The question addressed is at which shear strain between [100] and [001] the mean nearest-neighbour distance of WSi2 (I4/mmm) comes to 2.573 Å, within 0.001 Å. It is answered with MS-PBEl calculations in VASP. No settings other than 0, +1.8, +3.6 and +5.4 % can be used for runs.

The first run, at 0 %, gives 2.602 Å. The first run was made at one end of the available settings, and its value was too high. Only settings on one side remain, so +3.6 % was run next. It gave 2.588 Å. Since the target was approached but not reached, the next run is made further on, at +5.4 %, giving 2.573 Å. With this, 2.573 Å is reached within the tolerance, and no further setting is tried.

The runs are summarized in the following table in order of execution.

\begin{tabular}{lr}
\hline
strain (\%) & mean nearest-neighbour distance (Å) \\
\hline
0 & 2.602 \\
3.6 & 2.588 \\
5.4 & 2.573 \\
\hline
\end{tabular}